The question was at which biaxial strain in the (010) plane the mean nearest-neighbour distance of Al2InN3 (Cm) would reach 1.952 Å, within 0.001 Å. Calculations with PBEsol in VASP were used to answer it. Only the settings 0, +1, +2 and +3 % were open to calculation.

A first run was made at 0 %. It gave 1.927 Å. The current result was too low. As stretching a crystal usually moves its atoms apart, the setting was moved to +1 %, where the value came out at 1.935 Å.

By a linear estimate through the last two points, the target lay at about +3.1 %. At +3 %, the nearest setting that could be used, the result was 1.952 Å. The result was therefore close enough to the target of 1.952 Å, and no further runs were made.